Finding the share of Cd replaced by Mg that gives Cd4TeSeS2 (Pm) the wanted density

The aim is to find the share of Cd replaced by Mg at which Cd4TeSeS2 (Pm) reaches a density of 4.260 g/cm³, to within 0.100 g/cm³. We use PBEsol calculations, run in VASP. Calculations are only available at the following settings: 0, 12.5, 50, 87.5 and 100 %.

The starting point is 0 %, with a result of 5.371 g/cm³. A first run at the outermost setting gave a value that was too high. The only way to go from there is toward the other end, so we tried 12.5 % next and got 5.092 g/cm³.

The linear estimate from the last two runs is about 50 %. The nearest setting we can use is 50 %, and it gives 4.216 g/cm³. With that, the result is within the tolerance and the search is done.